# Maximum zone-centre phonon frequency without LO shift of KAuSeO6 (P312) as a function of pressure

KAuSeO6 (P312): the pressure that gives a maximum zone-centre phonon frequency without LO shift of 685.35 cm⁻¹ within 3.00 cm⁻¹ is sought. Each run uses PBE in VASP. We can compute at 0, 4, 8 and 12 GPa, and at no setting in between.

Run 1: 0 GPa, result 636.47 cm⁻¹.

Run one sat at the edge of the available settings and came out too low. With one side left to search, 8 GPa is next. Result: 683.74 cm⁻¹.

That meets the target of 685.35 cm⁻¹ within tolerance. Search closed after two runs.